The band gap should be 1.7 eV, within 0.3 eV. Candidates: 9 crystals of two elements, calculated in turn with TPSS in Quantum ESPRESSO 7.5. The crystal structures had been relaxed with PBEsol before these calculations.

Each candidate's mean atomic mass is known in advance, as follows:

| candidate | structure | mean atomic mass (u) |
|---|---|---|
| NiSi | Pnma | 43.39 |
| FeSi | rock salt | 41.97 |
| CaF2 | fluorite | 26.02 |
| TiNb | P3m1 | 70.39 |
| SiO2 | I4_1/amd | 20.03 |
| MnPd | WC type | 80.68 |
| LiBr | zinc blende | 43.42 |
| Sc2O3 | R-3 | 27.58 |
| Fe2O3 | R-3c | 31.94 |

Earlier results for crystals of two elements show that those with a higher mean atomic mass mostly have a smaller band gap. This guides the choice of the next candidate.

1. The search starts at Fe2O3, which gives a band gap of 0.0 eV.
2. Below target. Next is CaF2, with a lower mean atomic mass of 26.02 u: 8.0 eV.
3. A straight line through the last two results puts the target at a mean atomic mass of about 30.68 u. Nearest remaining: Sc2O3 (27.58 u), which gives 4.4 eV.

After three runs, no crystal was found. The search rule and the results point to a mean atomic mass from 27.58 u to 31.94 u. No remaining candidate lies in that window. Closest so far: Fe2O3, with 0.0 eV.